### Finding the strain along [001] under uniaxial stress that gives ZrO2 (I4_1/amd) a chosen minimum direct gap

Using PBEsol in VASP 6.6.1, we look for the strain along [001] under uniaxial stress that brings the minimum direct gap of ZrO2 (I4_1/amd) to 4.047 eV, within 0.004 eV. We restrict the search to -2.25, -1.5, -0.75 and 0 %, since these are the only settings at which a run is possible.

We begin at −0.75 %, which gives 4.073 eV.

The value lies above the target. A single run gives no direction, so we add a second run at 0 %, which gives 4.103 eV.

A linear estimate from the last two runs points to about −1.40 %. We run at −1.5 %, the closest setting we have, and get 4.044 eV.

That value lies close enough to the target, 4.047 eV, and we stop after three runs.